The aim of this search is to identify, among 14 crystals that contain ruthenium, one whose maximum zone-centre phonon frequency without LO shift equals 431.45 cm⁻¹ to within 20.00 cm⁻¹. Each candidate was calculated individually with UPET 0.3.1 at the PET-OMat-S level. The volume per atom of each candidate, as known from earlier calculations, is listed in the table below.

| candidate | volume per atom (Å³) |
|---|---|
| CuRuBC (Amm2) | 9.227 |
| Ti2FeRuO6 (R3) | 10.605 |
| Al5Co2Ru3 (Cmmm) | 12.849 |
| FeRuBi2O6 (C2/m) | 12.946 |
| NiAg2PtRu4 (P4/mmm) | 14.807 |
| TaCo2Ru (P4/mmm) | 12.981 |
| Ru4SiGe3 (R3) | 14.297 |
| Zr2RuN3 (P-3m1) | 11.192 |
| CrRu3Si4 (R3) | 13.051 |
| BaRu2Sb2S (P4/mmm) | 23.436 |
| Ru2WN3 (P-6m2) | 10.562 |
| CoNiRu2 (P2/m) | 12.804 |
| NiPtRuSi6 (P3m1) | 14.974 |
| Al4Co2CuRu (I4/mmm) | 12.493 |

The choice of the next candidate draws on earlier results for crystals that contain ruthenium, in which a larger volume per atom was mostly accompanied by a lower maximum zone-centre phonon frequency without LO shift.

The first calculation, for BaRu2Sb2S, yields a maximum zone-centre phonon frequency without LO shift of 266.87 cm⁻¹. The value lies below the target. The next candidate, NiPtRuSi6, has a smaller volume per atom of 14.974 Å³ and yields 358.91 cm⁻¹. Since the result is too low, a candidate with a smaller volume per atom was selected, namely CrRu3Si4 (13.051 Å³), which gives 433.95 cm⁻¹. This crystal is therefore the one sought, and the search ends here.